Search over share of S replaced by Se for a target mean nearest-neighbour distance in K2S (antifluorite)

We look for the share of S replaced by Se that gives K2S (antifluorite) a mean nearest-neighbour distance of 3.22 Å, to within 0.01 Å, using PBEsol in VASP. We can run the calculations only at 0, 25, 50, 75 and 100 %.

We start at 25 % and get 3.20 Å. That is too low, and one run does not show which way to go. A second run at 50 % gives 3.22 Å. This is within the tolerance, so the search stops here.